# Which of the crystals that contain indium has the wanted mean nearest-neighbour distance

Among 10 crystals that contain indium, which one reaches a mean nearest-neighbour distance of 2.729 Å, to within 0.040 Å? Candidates are calculated one by one with WC in SIESTA.

The mean atomic mass of each candidate is already known and is listed below.

```
candidate     structure  mean atomic mass (u)
Al2InCuO4         P-6m2                    37
In3Sb2P            P3m1                   103
AlGaIn2O6            R3                    42
Al5InN6              Cm                    28
ScInN2             C2/m                    47
CuInS2             P3m1                    61
InTlS2           I4/mcm                    96
In3Au             Fm-3m                   135
Sc3InN4           Pm-3m                    38
AlGaIn2Te3Se       Immm                    99
```

Earlier results for crystals that contain indium show that those with a higher mean atomic mass mostly have a larger mean nearest-neighbour distance. This guides the choice of the next candidate. The calculation for Al2InCuO4, the first candidate, gives 1.944 Å. The result is below the target. I turn to a crystal with a higher mean atomic mass, In3Sb2P (103 u), which gives 2.698 Å. With this, the crystal that meets the target of 2.729 Å is found, and the search ends.